Finding the shear strain between [001] and [100] that gives SiO2 (rutile) a target mean nearest-neighbour distance

Calculations with BKS in LAMMPS are used to find out at which shear strain between [001] and [100] the mean nearest-neighbour distance of SiO2 (rutile) equals 1.7432 Å, to within 0.0010 Å. The set of settings for which runs can be carried out is fixed to 0, +1.2, +2.4 and +3.6 %.

Starting at +1.2 %, the calculation returns 1.7467 Å. The result lies above the target. With only one run, the direction is not yet known, so the next run is placed at +3.6 %. It gives 1.7321 Å. The target lies between the results at +1.2 % and +3.6 %, so the next run is at +2.4 %, between the two. It gives 1.7393 Å. The target of 1.7432 Å lies between the results for +1.2 % and +2.4 %, which are neighbouring settings, but neither result is within the tolerance. The closest is +1.2 %, with 1.7467 Å. A straight line between the two results reaches the target at about +1.8 %.